For SrZrAl2O6 (I-42m), the pressure is varied until the effective electron mass is within 0.005 mₑ of 1.269 mₑ. All runs use LDA in GPAW. Input structures: relaxed with PBEsol. The data set contains runs at 0, 2.5, 5 and 10 GPa and at no other settings.

A first calculation at 0 GPa gives 1.296 mₑ.

2.5 GPa is run second. The first run used an extreme setting and gave too high a value, which leaves only settings on one side. The value for 2.5 GPa is 1.268 mₑ.

This value meets the target within the tolerance, and the search is finished after two runs.

An exact value of 1.269 mₑ corresponds, by interpolation, to about 2.41 GPa.